The task is to find the biaxial strain in the (001) plane that gives Si5GeC4 (Cm) a density of 3.628 g/cm³, to within 0.006 g/cm³. The runs use PBEsol in GPAW. Calculations are available only at the following settings: 0, +0.8, +1.6 and +2.4 %.

The search begins at +1.6 %, with a result of 3.550 g/cm³.

The value so far is too low. Since stretching a crystal usually lowers its density, the next run moves to 0 %, which gives 3.627 g/cm³.

The search is complete, since the result now meets the target of 3.628 g/cm³ within the tolerance. It used two runs.